# Finding a crystal with a given effective electron mass among crystals that contain aluminium

Let us find, among 13 crystals that contain aluminium, one whose effective electron mass is 0.18 mₑ within 0.02 mₑ. We calculate the candidates one by one with PBE+D3(BJ) in Quantum ESPRESSO.

Here is the minimum direct gap of each candidate, taken from earlier calculations.

```
candidate              structure  minimum direct gap (eV)
Al2Cu2Bi2S3Cl8            P6_3/m                      1.2
AlBiO3                       R3m                      2.9
Al2B2PN3                    Pmm2                      1.2
AlPSe4                      I222                      1.3
AlInO3                       R3m                      0.7
AlGa2B3P6                   Amm2                      0.9
Al2SbAs                      R3m                      0.5
Al4SeS3                     P3m1                      2.4
AlIn2B3N6                    P-6                      2.1
Al3B5N8                       Pm                      2.1
LaAlO3          cubic perovskite                      3.7
Al2O3                       R-3c                      6.0
AlB5P6                      Amm2                      0.9
```

This trend holds for crystals that contain aluminium in earlier results: a larger minimum direct gap mostly comes with a larger effective electron mass. It helps us decide which candidate to try.

As a first try we take LaAlO3. The calculated effective electron mass is 0.57 mₑ.

That's above the target. Next is AlPSe4, whose minimum direct gap is smaller at 1.3 eV, and it gives 0.62 mₑ.

So AlPSe4 did not behave as the rule of thumb predicts. The minimum direct gap does not tell the whole story, but we continue the search. Since the result exceeds the target, the next candidate has a smaller minimum direct gap. This is AlInO3 (0.7 eV), which gives 0.19 mₑ.

The result is close enough, so the search can stop here with this crystal.